This entry tracks the search for the strain along [0001] under uniaxial stress that brings the band gap of SnSe2 (CdI2 type) to 6.713 eV, within 0.002 eV, using Hartree-Fock calculations in VASP 6.6.1. These calculations start from structures that were relaxed with r2SCAN+D3(BJ) beforehand. The available runs cover -1, 0, +1 and +2 %, and nothing in between or beyond.

The search begins at +1 %, with a result of 6.707 eV. That is too low, and one run doesn't show which way to go, so a second run follows at +2 %. It gives 6.712 eV. That is within the tolerance, so the search stops here.